Finding the biaxial strain in the (001) plane that gives Ge2OF2 (C2/m) a target minimum direct gap

At which biaxial strain in the (001) plane does the minimum direct gap of Ge2OF2 (C2/m) reach 4.086 eV, within 0.004 eV? Calculations with mBJ in VASP answer this. The structures were relaxed beforehand with r2SCAN+rVV10. Runs are possible only at -1.5, -1, -0.5 and 0 %.

The first run, at 0 %, gives 4.114 eV.
The value from the first run, made at an end of the range, is too high. The settings left all lie on one side. The next run uses -0.5 % and yields 4.085 eV.
With this result inside the tolerance, the search for 4.086 eV is complete.
By interpolation, the setting for exactly 4.086 eV is about -0.483 %.